Using LDA in GPAW, we will calculate the elastic constant C13 of 12 crystals of three elements one by one until we find one at 55.49 GPa, allowing a deviation of 4.00 GPa.

The table below collects the volume per atom for all candidates, known from earlier calculations.

| candidate | structure | volume per atom (Å³) |
|---|---|---|
| NaSnAs | P6_3mc | 25.79 |
| HgAl2Se4 | I-4 | 24.42 |
| TiSiC2 | P-4m2 | 11.40 |
| Ga3InSb4 | P-4m2 | 29.04 |
| CuScO2 | R-3m | 12.14 |
| KScO2 | R-3m | 12.88 |
| Mg3ZnSe4 | P4/mmm | 19.13 |
| ZrSeS | P3m1 | 22.22 |
| Al3As2P | P3m1 | 21.59 |
| BaPdAs | P-6m2 | 24.72 |
| Cd2SeS | R3m | 25.32 |
| MgHgS2 | P-4m2 | 23.16 |

Since earlier results for crystals of three elements show that a larger volume per atom mostly comes with a lower elastic constant C13, the volume per atom gives us a hint about where to look.

As a first try, NaSnAs gives 19.50 GPa.

That falls short, so the next candidate is Mg3ZnSe4, with a smaller volume per atom of 19.13 Å³. Its result is 40.85 GPa.

A straight line through the last two results puts the target at a volume per atom of about 14.56 Å³. Among the crystals left, KScO2 comes nearest (12.88 Å³), and it gives 52.00 GPa.

This crystal matches the target, which ends the search after three runs.